How the biaxial strain in the (0001) plane is chosen to give Ga3AlAs4 (P3m1) a wanted density

Here it is shown how the biaxial strain in the (0001) plane can be found at which the density of Ga3AlAs4 (P3m1) equals 4.68 g/cm³ to within 0.01 g/cm³. Each run is a calculation with GFN1-xTB in tblite 0.8.0. For this question, the settings at which runs can be carried out are 0, +0.5, +1 and +1.5 %, and no others.

To begin with, a calculation is made at 0 %. It gives 4.75 g/cm³.

A value that is too high has been obtained. As stretching a crystal usually lowers its density, the next run is made at +0.5 %. This run yields 4.72 g/cm³.

From the last two runs, a straight line gives about +1.17 % for the target. The closest available setting, +1 %, is chosen, and 4.68 g/cm³ is found.

The target is therefore met within the tolerance, and the search ends here after three runs.